Among 9 crystals of three elements, one with a band gap of 0.662 eV (tolerance 0.070 eV) is sought. Each candidate is calculated separately, PBE+D3(BJ) in GPAW 26.7.0. All geometries come from a prior relaxation with PBEsol. Candidates with their known mean atomic mass:

| candidate | mean atomic mass (u) |
|---|---|
| Cu3Hg3P4 (P-43m) | 91.6 |
| ZnSnO3 (R3c) | 46.4 |
| AlPO4 (P2_1) | 20.3 |
| Na5LiSe6 (P-62m) | 49.6 |
| Ga3AsP2 (Imm2) | 57.7 |
| Cd8Se7S (Pm) | 92.8 |
| Ga2AsN (R3m) | 57.1 |
| Al2GaP3 (Cc) | 36.1 |
| Cd2HgTe3 (P3m1) | 134.7 |

The choice of candidates follows a trend seen earlier for crystals of three elements. Those with a higher mean atomic mass mostly have a smaller band gap.

ZnSnO3 is calculated first and gives 1.310 eV. Too high, so a crystal with a higher mean atomic mass is next: Ga3AsP2 (mean atomic mass 57.7 u). It gives 1.433 eV. The result for Ga3AsP2 moved away from the target, against the rule of thumb. Mean atomic mass is not all that counts. The search continues. To bring the value down, Cd8Se7S is chosen for its higher mean atomic mass (92.8 u). Result: 0.680 eV. This crystal meets the target within the tolerance. The search stops here.